Tuning the lattice parameter a of ScInSi2O7 (C2) by share of O replaced by N

For ScInSi2O7 (C2), we look for the share of O replaced by N that gives a lattice parameter a of 6.6747 Å within 0.0030 Å, using SevenNet-0 calculations in SevenNet. The setup permits runs at 0, 4.76, 7.14 and 14.29 %. No intermediate or further settings enter the calculation.

The first run, at 0 %, gives 6.6527 Å.

With the first setting at the edge of the range and its value too low, the search has only one direction to go. It proceeds to 7.14 %, which gives 6.6693 Å.

We keep the direction and extend it to 14.29 %. The result is 6.6822 Å.

Neither 7.14 % nor 14.29 % gives a result within the tolerance, although the target of 6.6747 Å lies between them and no setting exists in between. The closer of the two is 7.14 % with 6.6693 Å. Drawing a straight line between both results, we estimate 10.1 %.